This section describes how I searched 10 crystals that contain nickel for a maximum zone-centre phonon frequency without LO shift of 428.65 cm⁻¹ (within 10.00 cm⁻¹), computing the maximum zone-centre phonon frequency without LO shift for each candidate in turn with LDA in SIESTA. For reference, the candidates and their mean nearest-neighbour distance, known from earlier calculations, are:

```
candidate     structure  mean nearest-neighbour distance (Å)
CoNiSi4          P4/mmm                                 2.29
TiNiSi4            R-3m                                 2.34
Al6Ni2Ru          P-3m1                                 2.42
LiAl2Ni         Heusler                                 2.50
NbNiPt             Imm2                                 2.65
NiF2             rutile                                 1.94
NbNiSi     half-Heusler                                 2.42
NiCuPdSn           Pmmm                                 2.63
In2NiSn         Heusler                                 2.97
NiPtTe2             R3m                                 2.53
```

To choose among the candidates, I relied on earlier results for crystals that contain nickel: in these, the maximum zone-centre phonon frequency without LO shift is mostly lower where the mean nearest-neighbour distance is larger.

The maximum zone-centre phonon frequency without LO shift of NbNiPt, the first candidate, is 230.81 cm⁻¹. Since the result falls short of the target, the next candidate has a smaller mean nearest-neighbour distance. I took CoNiSi4 (2.29 Å) and obtained 446.36 cm⁻¹. A linear estimate from the last two points gives a mean nearest-neighbour distance of about 2.32 Å, so I chose TiNiSi4, whose mean nearest-neighbour distance of 2.34 Å is the nearest among the remaining candidates. This gives 426.38 cm⁻¹. This meets the target: TiNiSi4 has 426.38 cm⁻¹, and I stopped after three runs.